We search 11 point defects in crystals that contain gallium for a substitution energy of 4.493 eV, allowing 0.080 eV. The candidates are calculated one after another with LDA, using Quantum ESPRESSO. The table below lists the change in volume per atom of every candidate, taken from earlier calculations.

| candidate | crystal structure | defect | change in volume (%) |
|---|---|---|---|
| GaInN2 | P3m1 | Pb-doped, cell of 36 atoms | 1.2 |
| GaInO3 | P6_3/mmc | Sn-doped, cell of 30 atoms | 1.2 |
| GaAl3As4 | R3m | Pb-doped, cell of 32 atoms | 2.5 |
| GaN | Cmc2_1 | Al-doped, +1.2% biaxial strain in the (11-20) plane, cell of 32 atoms | -0.2 |
| GaIn2AsP2 | P3m1 | Zn-doped, cell of 24 atoms | -0.4 |
| GaAlN2 | P3m1 | Ge-doped, cell of 36 atoms | 1.1 |
| GaCuSe2 | I-42d | Pb-doped, cell of 32 atoms | 2.9 |
| MgGa2O4 | spinel | In-doped, cell of 28 atoms | 3.8 |
| AlGaIn2As4 | R3m | Si-doped, cell of 32 atoms | 0.2 |
| Al4Ga2As5P | P3m1 | Ge-doped, cell of 36 atoms | 0.1 |
| GaIn5P6 | Pm | Cd-doped, cell of 24 atoms | -0.4 |

For point defects in crystals that contain gallium, earlier results show that change in volume per atom and substitution energy mostly rise together: a larger change in volume per atom usually means a higher substitution energy. The choice follows from this. First, Al-doped GaN is calculated. The result is -1.798 eV. To bring the value up, we pick a crystal whose change in volume per atom is larger: In-doped MgGa2O4, at 3.8 %. The result is 4.466 eV. This crystal meets the target of 4.493 eV within the tolerance, so it is the one we wanted.